Target: a volume per atom of 23.67 Å³ for In4Se3S3 (R32), with a tolerance of 0.05 Å³. We vary the biaxial strain in the (10-10) plane and calculate each case with r2SCAN in the unnamed plane-wave code. The settings we can actually compute are -3.6, -2.4, -1.2 and 0 %, and no others.

At 0 % the result is 24.04 Å³. So far the result is too high. The physics helps here: stretching a crystal usually gives it more volume. Following that, we run -1.2 % and obtain 23.76 Å³. Good direction, not there yet. Going further to -2.4 % gives 23.52 Å³. So the search ends without a match. -2.4 % and -1.2 % are adjacent settings that bracket 23.67 Å³, but neither is close enough. Of the two, -1.2 % is closer, giving 23.76 Å³. A linear estimate puts the crossing at about -1.6 %.